Strain normal to the plane of ZnIn2O4 (spinel) as a function of biaxial strain in the (001) plane

The question is at which biaxial strain in the (001) plane the strain normal to the plane of ZnIn2O4 (spinel) reaches 1.1 %, within 0.1 %. We answer it with PBE calculations in VASP 6.6.1. Only the settings -1, -0.5, +0.5 and +1 % can be used here, so any value in between has to be judged from these runs.

Run 1 is at +0.5 % and yields −0.5 %.

The current value is too low, and a crystal that is stretched in a plane usually gets thinner across it. This points to −0.5 % as the next setting. The run gives 0.5 %.

Fitting a straight line to the last two runs gives about −1.10 %. The nearest available setting, −1 %, yields 1.1 %.

This falls inside the tolerance, so no further runs are needed. In total the search took three runs.